Using PBE in VASP, we determined the share of Te replaced by Se required for the band gap of MoTe2 (single layer) to equal 1.20 eV within 0.02 eV. Runs are available at 0, 33.3, 66.7, 83.3 and 100 % and at no other settings.

The first run was performed at 0 % and gave 1.08 eV. An extreme setting was used for the first run, and its value fell short of the target. The remaining candidates therefore all lay to one side of it. Moving to 66.7 % gave 1.30 eV. A straight line through the last two points reaches the target at about 36 %. The nearest available setting is 33.3 %, which gave 1.20 eV. The result is within the tolerance, and no further runs were needed. In total the search took three runs.